Using SevenNet-l3i5+D3(BJ) in SevenNet, we calculate the formation energy of 11 crystals that contain aluminium one at a time until we find one that reaches −0.915 eV/atom within 0.090 eV/atom.

From earlier calculations we already know the volume per atom of each candidate, as listed in the following table.

| candidate | structure | volume per atom (Å³) |
|---|---|---|
| AlBPN | R3m | 11.139 |
| BaTiAl2O6 | R32 | 10.749 |
| AlCu2BSe4 | I-4 | 18.982 |
| Sc2AlBiO6 | P-6m2 | 12.855 |
| Y3AlO6 | R3 | 12.729 |
| Al3InO6 | R-3 | 9.636 |
| Al3InP2O10 | P1 | 10.433 |
| LiAlSe2 | Pna2_1 | 22.629 |
| AlGa2In3Se4S2 | Cm | 25.975 |
| Rb2AlAuF6 | Fm-3m | 16.156 |
| Al4TeSeS2 | P3m1 | 24.788 |

Within crystals that contain aluminium, earlier results show that a higher formation energy is mostly found together with a larger volume per atom, and we let this guide the choice. Our first choice is Y3AlO6, for which we obtain −3.396 eV/atom. As the last result is too low, we pick AlGa2In3Se4S2, whose volume per atom of 25.975 Å³ is larger, and find −0.558 eV/atom. A linear estimate from the last two results places the target near a volume per atom of 24.309 Å³. Among those left, Al4TeSeS2 comes closest with 24.788 Å³, and the calculation gives −0.650 eV/atom. If we draw a straight line through the last two results, the target falls at a volume per atom of roughly 21.369 Å³. The closest remaining candidate is LiAlSe2, at 22.629 Å³, which yields −1.074 eV/atom. At this point the search can go no further. The rule we have followed, together with what the calculations have shown, puts the volume per atom of the wanted crystal somewhere between 22.629 Å³ and 24.788 Å³, yet none of the remaining candidates lies there. Of everything computed in the four runs, the value for LiAlSe2 came closest, at −1.074 eV/atom.